## Screening films with (100) faces by electron affinity

Among 12 films with (100) faces, the target is an electron affinity of 3.93 eV to within 0.06 eV. Calculations use SCAN in VASP and treat one candidate at a time. All calculations used structures relaxed beforehand with r2SCAN. The candidates and their band gaps, as obtained in earlier calculations, are as follows.

<table>
<tr><th>candidate</th><th>crystal structure</th><th>film</th><th>band gap (eV)</th></tr>
<tr><td>K2HBrO(100)</td><td>P2_1/m</td><td>6.3 Å</td><td>3.940</td></tr>
<tr><td>Al3Ga2Sb5(100)</td><td>Imm2</td><td>4.4 Å</td><td>1.415</td></tr>
<tr><td>LiGaO2(100)</td><td>Pna2_1</td><td>8.1 Å</td><td>2.348</td></tr>
<tr><td>Ga2InSb3(100)</td><td>I-4m2</td><td>8.9 Å</td><td>0.528</td></tr>
<tr><td>Si3Sn(100)</td><td>P2/m</td><td>22.8 Å, H-capped</td><td>0.495</td></tr>
<tr><td>GaAlAs2(100)</td><td>Pmn2_1</td><td>4.0 Å</td><td>2.011</td></tr>
<tr><td>ZrSiGe2O8(100)</td><td>Cmmm</td><td>9.3 Å</td><td>1.407</td></tr>
<tr><td>SiGeO4(100)</td><td>Cmmm</td><td>15.2 Å</td><td>3.456</td></tr>
<tr><td>In3SbAsP(100)</td><td>Imm2</td><td>8.9 Å</td><td>0.793</td></tr>
<tr><td>CO2(100)</td><td>P4_12_12</td><td>8.1 Å</td><td>5.347</td></tr>
<tr><td>Sr2TiSnO6(100)</td><td>I4/m</td><td>11.2 Å</td><td>3.067</td></tr>
<tr><td>AlIn2SbAs2(100)</td><td>Imm2</td><td>8.7 Å</td><td>1.143</td></tr>
</table>

For films with (100) faces, earlier results indicate that the electron affinity is mostly smaller where the band gap is larger. The choice of candidates follows this trend.

The first candidate is Al3Ga2Sb5(100), with an electron affinity of 3.77 eV. To bring the value up, AlIn2SbAs2(100) is chosen for its smaller band gap of 1.143 eV. It yields 3.90 eV. This is the crystal the search was looking for.